The task is to find the biaxial strain in the (111) plane at which CsI (rock salt) has a minimum direct gap of 3.785 eV, within 0.005 eV. The calculations use PBEsol in VASP. Results can be obtained at 0, +1, +2 and +3 % only.

The search begins at 0 %, which gives 3.893 eV. At the extreme setting of the first run, the value is too high. This leaves settings on one side only. The search moves to +2 %. It gives 3.825 eV. The linear estimate from the last two runs is about +3.2 %. The next run uses the nearest available setting, +3 %, and gives 3.787 eV. This is within the tolerance of the target. The search ends with three runs in total.